We ask at which biaxial strain in the (0001) plane the mean nearest-neighbour distance of EuMnO2 (R-3m) reaches 2.3672 Å, within 0.0020 Å, and answer with MACE-MPA-0 calculations in MACE. Runs are available at -1, 0, +1 and +2 % and at no other setting.

The first run, at +2 %, gives 2.4026 Å. It is known that stretching a crystal usually moves its atoms apart. As the present result is too high, the search continues with 0 % and finds 2.3792 Å.

A straight line through the two latest points meets the target near −1.0 %. At −1 %, the closest available setting, we obtain 2.3683 Å. The result lies within the tolerance, which ends the search after three runs.